From 10 crystals that contain scandium, find one with a transverse speed of sound of 2.518 km/s, to within 0.080 km/s. Candidates are calculated singly with PET-OMat-S in UPET 0.3.1. The mean nearest-neighbour distance of each candidate is known from earlier calculations:

\begin{tabular}{lrr}
\hline
candidate & structure & mean nearest-neighbour distance (Å) \\
\hline
Sc3AlInN5 & C2/c & 2.18 \\
Li6ScPb & R-3m & 2.80 \\
ScTlSe2 & R-3m & 2.88 \\
ScVHg & I4mm & 2.90 \\
ScInS2 & P6\_3/mmc & 2.74 \\
YSc2In2N5 & C2/m & 2.29 \\
ScPd3 & Cu3Au type & 2.83 \\
ScTaIn2 & Cmmm & 3.04 \\
ScGaBi2O6 & R3 & 2.08 \\
ScCo2 & cubic Laves & 2.58 \\
\hline
\end{tabular}

For crystals that contain scandium, earlier results suggest that a larger mean nearest-neighbour distance mostly comes with a lower transverse speed of sound. The candidates are picked with this in mind.

The search begins with ScCo2, which gives 2.716 km/s. That is too high, so a crystal with a larger mean nearest-neighbour distance comes next: ScInS2, with a mean nearest-neighbour distance of 2.74 Å. It gives 2.526 km/s. The search therefore ends here, after two runs, with the crystal that reaches 2.518 km/s.